## Crystals that contain phosphorus with a chosen mean nearest-neighbour distance

Which of these 13 crystals that contain phosphorus has a mean nearest-neighbour distance of 2.4450 Å, within 0.0200 Å? Each candidate is calculated in turn, with rev-vdW-DF2 in CP2K. Known beforehand: the mean atomic mass of every candidate.

| candidate | mean atomic mass (u) |
|---|---|
| Al2AsP (P-4m2) | 40.0 |
| Ba4BiP (Cmcm) | 131.5 |
| Sn2PN (R-3m) | 70.6 |
| GaIn5As3P3 (P3m1) | 80.1 |
| NbPF (P-6m2) | 47.6 |
| In5As3P2 (R3m) | 86.1 |
| LaTaP2I2 (R-3m) | 105.9 |
| NbP (I4_1md) | 61.9 |
| K2Sn2SbP (P3m1) | 78.1 |
| NbWAsP3 (Cm) | 74.1 |
| In3As2P (C222_1) | 87.5 |
| Al2In2SbP3 (Cmm2) | 62.3 |
| CaZn2P2 (P-3m1) | 46.6 |

Earlier data on crystals that contain phosphorus help here. Those with a higher mean atomic mass tend to have a larger mean nearest-neighbour distance. So the mean atomic mass points to the next candidate. The first candidate is Sn2PN. Its mean nearest-neighbour distance comes out at 2.6068 Å. Since the result is too high, the next candidate has a lower mean atomic mass. This is NbP, with 61.9 u. Its result: 2.5402 Å. By a linear estimate the target lies at a mean atomic mass near 49.5 u. Among those left, NbPF is closest (47.6 u). Its result: 2.4323 Å. This crystal matches the target 2.4450 Å. The search stops after three runs.